I ran MACE-MPA-0 in MACE to find the biaxial strain in the (110) plane at which Cr3Si (Fm-3m) reaches a mean nearest-neighbour distance of 2.446 Å. The tolerance was 0.002 Å. Any run would have to use one of 0, +1, +2 and +3 %.

At 0 %, the first result is 2.452 Å. Since the first run already used a setting at the end of the range, there was nowhere to go but back. Its value had been too high. I moved to +2 %. That run gives 2.432 Å. From the last two runs, a linear estimate gives about +0.6 %. The closest available choice is +1 %. The result there is 2.442 Å. I ran out of settings to try. The target of 2.446 Å is bracketed by 0 % and +1 %, which sit next to each other. Neither result is close enough. The best available is +1 %, at 2.442 Å. Drawing a straight line between the two results, the target would fall at about +0.6 %.

This table gives each run in the order I made it.

```
strain (%)  mean nearest-neighbour distance (Å)
0                                         2.452
2                                         2.432
1                                         2.442
```